Adjustment of biaxial strain in the plane normal to [111] to reach the required pressure of BeTe (zinc blende)

At which biaxial strain in the plane normal to [111] does the pressure of BeTe (zinc blende) come to 0.41 GPa, within 0.20 GPa? Calculations with PBEsol in the unnamed plane-wave code answer this. Calculations can be carried out for -2.5, -2.08, -1.67, -0.83, -0.42, +0.83, +1.25, +1.67 and +2.08 % only, and at no other setting.

Run 1 at +2.08 %: -1.82 GPa. Stretching a crystal lowers the pressure in it. With the value too low, this points to -0.42 % as the next setting. Result: 0.42 GPa. The target of 0.41 GPa is met within tolerance, and the search stops here.